Search among films that contain aluminium for a given electron affinity

A crystal with an electron affinity of 3.998 eV (tolerance 0.060 eV) is sought among 13 films that contain aluminium. Each candidate is calculated in turn, using r2SCAN in VASP 6.6.1. The calculations used structures previously relaxed with PBEsol. Earlier calculations give the band gap of all candidates. They are collected in the following table.

| candidate | crystal structure | film | band gap (eV) |
|---|---|---|---|
| AlAgS2(110) | I-42d | 9.9 Å | 2.461 |
| Al2SbP(110) | – | 9 Å, P at the surface | 1.032 |
| Al4GaSb5(100) | Imm2 | 8.7 Å | 0.901 |
| AlGa2AsP2(010) | Cm | 7.8 Å | 1.446 |
| Li2AlGaO4(010) | C2/m | 7.1 Å | 3.197 |
| Al2In3P5(100) | I-4m2 | 8.1 Å | 1.489 |
| Al2GaIn3As3P3(010) | Cm | 12.3 Å | 1.430 |
| Al3InN4(010) | Cm | 8.0 Å | 2.045 |
| Al3In2P5(11-20) | R3m | 8.0 Å | 1.644 |
| Y3Al3S2O7(11-20) | – | 8 Å, S at the surface | 3.560 |
| Al2PN(11-20) | R3m | 5.2 Å | 1.153 |
| ScAlN2(010) | Pmmn | 4.4 Å | 1.957 |
| Al4GaAs5(100) | I-4 | 4.5 Å | 0.193 |

In earlier results for films that contain aluminium, the electron affinity is mostly smaller where the band gap is larger. This was taken as a guide for the search among films that contain aluminium. Al4GaSb5(100) is calculated first: 4.122 eV. The value exceeds the target. A larger band gap is chosen, that of Al2SbP(110) (1.032 eV), giving 4.257 eV. Al2SbP(110) does not follow the rule of thumb: its result moved away from the target. Factors besides the band gap matter. Search continued. To bring the value down, Al2GaIn3As3P3(010) is calculated (band gap 1.430 eV, larger): 4.032 eV. This matches the target within the tolerance, and the search ends with this crystal.